Calculations with WC in Quantum ESPRESSO 7.5 were run on 9 crystals of space group Pm that contain germanium, one at a time, to find one whose density of states near the Fermi level reached 0.269 states/eV per atom within 0.010 states/eV per atom. Before these runs, the structures had been relaxed using PBE.

Listed below is the mean atomic mass of each candidate, known in advance.

| candidate | mean atomic mass (u) |
|---|---|
| NiPtIr2Ge4 | 116 |
| Zr2Ni2Si3Ge | 57 |
| NiPtSiGe | 89 |
| NiPt3Si3Ge | 100 |
| Ni3PtSi2Ge2 | 72 |
| Nb2Ni2Si3Ge | 58 |
| Ti2Ni2Si3Ge | 46 |
| ZrTi3Si3Ge | 49 |
| Hf2Ni2Si3Ge | 79 |

Previous results for crystals of space group Pm that contain germanium had shown that the density of states near the Fermi level was mostly lower where the mean atomic mass was higher. This was used to pick candidates. Run 1 was on Zr2Ni2Si3Ge. The density of states near the Fermi level came to 0.571 states/eV per atom. To bring the value down toward the target, a higher mean atomic mass was tried: NiPt3Si3Ge, at 100 u, which gave 0.274 states/eV per atom. That matched the target of 0.269 states/eV per atom within the tolerance, and the search among crystals stopped here.